Selecting from films that contain potassium by their electron affinities

Which of 12 films that contain potassium has an electron affinity of 2.557 eV, within 0.090 eV? To find out, the electron affinity is calculated with PBE in VASP for one candidate at a time.

Values of the mean nearest-neighbour distance, known from earlier calculations, are available for all candidates and are gathered below.

```
candidate	crystal structure	film	mean nearest-neighbour distance (Å)
Cs2KScCl6(110)	Fm-3m	7.8 Å	2.7585
KI(110)	CsCl type	15.4 Å	3.7133
K2S(111)	antifluorite	8.6 Å	3.2284
K2Sn2SbAs(11-20)	P3m1	6.5 Å	2.9456
KGdSeO(11-20)	R3m	3.8 Å	2.4665
Rb2KCl3(110)	–	8 Å, Rb at the surface	3.3094
KFeSe2(001)	C2/c	5.2 Å	2.5386
KInS2(11-20)	R-3m	3.9 Å	2.6892
KLi2PS4(100)	I-42m	6.5 Å	2.2783
RbKLa2Te4(010)	C2/m	4.7 Å	3.2047
KSbS2(001)	C2/c	14.8 Å	2.6380
K3P(0001)	P6_3/mmc	5.1 Å	3.4236
```

For films that contain potassium, earlier results link a larger mean nearest-neighbour distance to a smaller electron affinity in most cases. The choice of the next candidate follows this rule.

1. The first candidate is KSbS2(001), whose electron affinity comes out at 3.318 eV.
2. Being too high, the value points to a larger mean nearest-neighbour distance. Accordingly, K2Sn2SbAs(11-20) (2.9456 Å) is calculated next, giving 2.798 eV.
3. Fitting a straight line to the last two results gives about 3.0882 Å as the mean nearest-neighbour distance for the target. With 3.2047 Å, RbKLa2Te4(010) is the nearest candidate left, and it comes out at 2.577 eV.

Here the target of 2.557 eV is met, and the crystal in question has been found after three runs.